Screening crystals that contain cadmium by mean nearest-neighbour distance

r2SCAN calculations in VASP 6.6.1 are run on 12 crystals that contain cadmium, one at a time, until one shows a mean nearest-neighbour distance of 3.11 Å within 0.02 Å.

The mean atomic mass of each candidate is known in advance and given below.

| candidate | mean atomic mass (u) |
|---|---|
| ZnCdHg3Te4Se (Cm) | 136.89 |
| CdCl2 (Pnnm) | 61.10 |
| CdS (rock salt) | 72.23 |
| ZnCd3S4 (P-43m) | 66.36 |
| CdAg (P4/mmm) | 110.14 |
| Mg3Cd5Si4 (P-43m) | 62.28 |
| ZnCdGe4O10 (Amm2) | 39.27 |
| Hf5Cd (P-62m) | 167.48 |
| Zn6Cd6TeSe2S9 (P31m) | 68.37 |
| MgAlIn3CdS8 (R3m) | 54.62 |
| ZnCd2HgS4 (P1) | 77.38 |
| GaInCdSe4 (I-4) | 87.55 |

In earlier results on crystals that contain cadmium, the mean nearest-neighbour distance was mostly larger for those with a higher mean atomic mass. This trend guides the choice. The first calculation, for GaInCdSe4, gives a mean nearest-neighbour distance of 2.49 Å. The value is too low. Moving to a higher mean atomic mass, we take Hf5Cd, whose mean atomic mass is 167.48 u, and obtain 3.11 Å. That matches the target of 3.11 Å, and the search among the crystals stops here.